Calculations with PET-OMAD-S in UPET were used to determine the strain along [100] under uniaxial stress for which GaIn3Cu4O8 (P2/m) reaches a volume per atom of 13.016 Å³, within 0.009 Å³. Calculations are available only at 0, +1, +2 and +3 %, so the answer is limited to these settings.

At 0 %, the starting point, the result is 12.953 Å³.

The value so far is too low, and since stretching a crystal usually gives it more volume, the next run moved to +1 %, which gave 13.012 Å³. The target, 13.016 Å³, is thus reached within the tolerance after two runs, and the search ends.